Dependence of the mean nearest-neighbour distance of ZnHg6S7 (I-4m2) on pressure

This search addresses the pressure at which ZnHg6S7 (I-4m2) attains a mean nearest-neighbour distance of 2.4759 Å (tolerance 0.0010 Å), using VASP at the LDA level. Only the settings 0, 0.5, 1 and 2 GPa were accessible to the calculations.

A value of 2.4818 Å results from the initial calculation at 0 GPa. The value obtained so far was too high. Since pressure usually brings the atoms closer together, the search was moved to 0.5 GPa, where 2.4760 Å was obtained. With this value, the target of 2.4759 Å is reached within the tolerance after two runs, and the search was stopped.